The search covers 12 crystals of two elements, of which one with a shear modulus of 86.24 GPa, to within 5.00 GPa, is required. Each candidate is calculated individually with LDA in SIESTA 5.4.2.

The candidates, together with their volumes per atom from earlier calculations, are listed below.

```
candidate	volume per atom (Å³)
ZrRu (CsCl type)	16.608
PdS (NiAs type)	15.384
GaP (zinc blende)	19.872
ZrO2 (fluorite)	10.695
WSe3 (P6/mmm)	31.763
AlSb (wurtzite)	28.810
Na3P (P6_3/mmc)	21.960
NiRu (P4/mmm)	11.633
GeTe (rock salt)	25.969
BN (rock salt)	5.221
TiO2 (Fd-3m)	23.761
InS (Pnnm)	22.158
```

Among crystals of two elements, a larger volume per atom has in earlier results mostly gone together with a lower shear modulus. The search draws on this tendency.

The first calculation, for BN, gives a shear modulus of 375.45 GPa. The result lies above the target. A candidate with a larger volume per atom is therefore selected, namely GeTe, at 25.969 Å³, and its calculation yields 47.32 GPa. Drawing a straight line through the two most recent results, the target corresponds to a volume per atom of approximately 23.508 Å³. The closest remaining candidate is TiO2, at 23.761 Å³, which gives 17.04 GPa. Contrary to the rule of thumb, the calculation for TiO2 moves the result away from the target, so factors other than the volume per atom must play a part. The search continues. Being too low, this value points to a crystal with a smaller volume per atom. GaP, with 19.872 Å³, is calculated next and gives 54.65 GPa. A straight line through the preceding two results meets the target at a volume per atom of approximately 16.605 Å³. The candidate closest to this is ZrRu, with 16.608 Å³, and it yields 89.44 GPa. This identifies the crystal sought, and the search concludes after five runs.